**Finding the biaxial strain in the (0001) plane that gives Al4C3 (R-3m) the wanted in-plane stress**

Goal: find the biaxial strain in the (0001) plane at which Al4C3 (R-3m) has an in-plane stress of 6.63 GPa, give or take 1.00 GPa. Method: r2SCAN in VASP 6.6.1. The runs are limited to the following settings: -3, -1.5, +1.5 and +3 %.

Starting at -3 % gives -15.73 GPa. More stretching needs more tensile stress. Given that the value is too low, -1.5 % is the sensible next setting, and it gives -7.32 GPa. A linear estimate gives about +1.0 %. The closest available setting is +1.5 %, with 6.37 GPa. That is within the tolerance, so the search stops here.

Here are all the runs described above, in the order they were made.

| strain (%) | in-plane stress (GPa) |
|---|---|
| -3 | -15.73 |
| -1.5 | -7.32 |
| 1.5 | 6.37 |